The task is to find a crystal with an effective electron mass of 0.26 mₑ, within 0.01 mₑ, among 9 crystals that contain germanium. The effective electron mass of each candidate is computed separately with rev-vdW-DF2 in VASP 6.6.1. Structural relaxation was carried out separately, with PBEsol, prior to these calculations. The table lists the band gap of every candidate, taken from earlier calculations.

```
candidate   structure  band gap (eV)
SiGeN2O            Cc            3.8
Si3GeO8          Immm            3.9
HfGe5N8            Pm            1.6
Ge3TeSeS           Cm            0.3
Ge2SnN4           R3m            1.0
K2Hg3Ge2S8         C2            1.4
Ge5SnN8            Pm            1.5
SiGe2SnO8        Immm            2.0
Si3Ge3N8          P-6            3.1
```

In earlier results for crystals that contain germanium, crystals with a larger band gap mostly have a larger effective electron mass. This rule, which applies to crystals that contain germanium, directs the search.

A first calculation, for Si3GeO8, yields an effective electron mass of 0.44 mₑ. This result is too high. A crystal with a smaller band gap is tried next. That is SiGe2SnO8, with a band gap of 2.0 eV. It gives 0.26 mₑ. The condition is satisfied, and the search is complete after two runs.